The question here is the pressure at which the minimum direct gap of Li2Se (antifluorite) comes to 3.527 eV, within 0.030 eV. It is answered by calculations with PW91 in VASP. Calculations can be done at 0, 1.5, 3 and 6 GPa and at no other setting.

The first value, obtained at 0 GPa, is 3.368 eV. A value that is too low at the outermost setting leaves a single direction open. The search therefore continues with 3 GPa and obtains 3.703 eV. A linear estimate from the last two runs puts the target at about 1.4 GPa. The nearest available setting, 1.5 GPa, gives 3.544 eV. This agrees with 3.527 eV to within the tolerance, and the search is complete.